Among 11 crystals of space group P-3m1, one is sought whose density equals 4.616 g/cm³ to within 0.200 g/cm³. Candidates are calculated in turn with PBEsol, using VASP 6.6.1.

The following table gives the mean atomic mass of every candidate, which is available beforehand:

| candidate | mean atomic mass (u) |
|---|---|
| HfW2N3 | 98 |
| MgHfHg2Se4 | 115 |
| Na2PtF6 | 39 |
| Mg3ZnGe2O8 | 29 |
| Ce2ZrSe6 | 94 |
| Li2AgHF2 | 27 |
| Ca3SeS2 | 44 |
| K3NaCr2O8 | 27 |
| Ca2MgO3 | 25 |
| TiMoC2 | 42 |
| Lu2Mg3Sc | 78 |

For crystals of space group P-3m1, previous results indicate that the density is mostly higher where the mean atomic mass is higher. The choice of the next candidate is based on this trend.

HfW2N3 is calculated first and gives 15.624 g/cm³.

Since the value is too high, Ca2MgO3 is calculated next, its mean atomic mass (25 u) being lower. The result is 3.470 g/cm³.

According to a linear estimate, a mean atomic mass of approximately 32 u should meet the target. The nearest of the remaining crystals is Mg3ZnGe2O8, whose mean atomic mass is 29 u, and the calculation gives 4.434 g/cm³.

Its value lies within the tolerance, and this crystal is accordingly the one that was sought. The search required three runs.